This entry tracks the search for the biaxial strain in the (0001) plane that brings the band gap of Ca5ZnO6 (P-6m2) to 4.597 eV, within 0.007 eV, using GLLB-SC calculations in GPAW 26.7.0. These calculations start from structures that were relaxed with r2SCAN beforehand. Runs exist for -1.5, 0, +1.5 and +3 % and for no other settings.

A first calculation at +3 % comes out at 4.562 eV.

At the end of the range, the first run gave a value that is too low. That leaves settings on one side only. Next is 0 %, which gives 4.647 eV.

A linear estimate from the last two runs points to about +1.8 %. We use +1.5 %, the closest setting available, and get 4.602 eV.

This is close enough to the target of 4.597 eV, and the search ends after three runs.